At which biaxial strain in the (0001) plane does the minimum direct gap of W3MoS8 (P-6m2) come to 2.113 eV, within 0.020 eV? Runs with r2SCAN in Quantum ESPRESSO 7.5 were made to find out. These calculations used structures relaxed previously with PBE+D3(BJ). Runs were possible only at the following settings: -4.5, -3, -1.5 and 0 %.

At 0 %, the first run gave 1.664 eV. After the first run at an extreme setting gave a value that was too low, the search was limited to settings on one side. The result for -1.5 % was 1.857 eV. From the last two runs, a linear estimate pointed to about -3.5 %. At -3 %, the nearest setting available, the result was 2.063 eV.

Still short of the target after a step in the right direction, the search continued to -4.5 %. It gave 2.127 eV. That met the target of 2.113 eV within the tolerance, so the search stopped. By interpolation, 2.113 eV itself corresponded to about -4.17 %.